## Choosing the biaxial strain in the (110) plane for a desired mean nearest-neighbour distance in Zr2SiGeO8 (I-4)

Using PBE as run in Quantum ESPRESSO, calculations are performed for Zr2SiGeO8 (I-4) at several values of the biaxial strain in the (110) plane until its mean nearest-neighbour distance lies within 0.0004 Å of 1.8007 Å. Only the settings -1.5, 0, +1.5 and +3 % are available for the runs.

At +3 %, the first run gives a value of 1.8028 Å. Stretching a crystal usually moves its atoms apart, as is known from physics. With the current value too high, this fixes the side on which the next setting lies, and +1.5 % was therefore run. Its result was 1.8013 Å. The last step went in the right direction but not far enough, so the next run is made further on, at 0 %. It gives 1.8004 Å. With this result the target of 1.8007 Å is met within the tolerance, and the search ends.